Screening crystals that contain gallium for a given formation energy

The task is to find, among 11 crystals that contain gallium, a crystal with a formation energy of −0.54 eV/atom, within 0.06 eV/atom. We calculate the formation energy for one candidate after another, with PBE in VASP.

The following table gives the volume per atom for each candidate, as obtained in earlier calculations.

| candidate | volume per atom (Å³) |
|---|---|
| GaIr2Sb (P-6m2) | 18.4 |
| GaInO3 (R32) | 11.7 |
| YGaInN3 (Imm2) | 12.6 |
| Y3AlGa3InN8 (Pm) | 14.5 |
| Li3AlGa2O6 (P31m) | 10.9 |
| ZnGaHgSb2 (P2/m) | 26.7 |
| YSc2AlGa2N6 (Pmm2) | 11.2 |
| GaInSbAs (I2_12_12_1) | 29.8 |
| GaInB2N4 (Pm) | 9.4 |
| LaGa3Co10 (Fmm2) | 13.3 |
| ScGa3 (Cu3Au type) | 17.5 |

The choice is guided by what earlier results show for crystals that contain gallium. Within this group, a larger volume per atom mostly comes with a higher formation energy.

We begin with GaInO3, which gives −1.65 eV/atom.

The result is below the target. We therefore choose a candidate with a larger volume per atom, namely GaIr2Sb at 18.4 Å³, and obtain −0.23 eV/atom.

A linear estimate gives a volume per atom of about 16.9 Å³. Among the remaining candidates, ScGa3 comes closest at 17.5 Å³. It gives −0.50 eV/atom.

Since this falls within the tolerance, this crystal is the answer, found after three runs.